PET-OMat-S calculations in UPET 0.3.1 are used to find the pressure at which Mg3Zn2Cd3S8 (C2/m) has a density of 4.59 g/cm³, to within 0.02 g/cm³. Only the settings 0, 1.5, 3, 4.5 and 6 GPa are open for runs.

Run 1 at 0 GPa yields 4.42 g/cm³.

So far the result is too low. Because pressure raises the density, the search moves to 3 GPa. The result there is 4.59 g/cm³.

Result at 3 GPa: 4.59 g/cm³, which meets the target.